This section locates the biaxial strain in the (0001) plane at which the calculated mean nearest-neighbour distance of In5BP2N4 (P3m1) equals 2.098 Å, within 0.001 Å. All runs use PBEsol in SIESTA. No setting other than -2, -1, 0, +1 and +2 % can be sampled.

A first calculation at 0 % returns 2.092 Å. +1 % is chosen next because the value is too low and stretching a crystal usually moves its atoms apart. This run gives 2.098 Å. The result is close enough to the target of 2.098 Å, so no further runs are needed.